# Finding the thickness of a film with (001) faces that gives AlAu2 (I4/mmm) the surface energy we want

You wanted to know at which thickness of a film with (001) faces AlAu2 (I4/mmm) has a surface energy of 1.479 J/m², to within 0.002 J/m². I ran PBEsol in FLEUR at several settings to find out. Only 4.4, 8.8, 13.1 and 17.5 Å are available as settings for these runs.

The run at 4.4 Å came first, with 1.325 J/m². After the first result came back too low at an end of the range, the search could only go one way. 13.1 Å was next in line and returned 1.473 J/m². That went the right way but not far enough, so I went further, to 17.5 Å. It gave 1.478 J/m². With that, the target of 1.479 J/m² is met within the tolerance, and the search is done.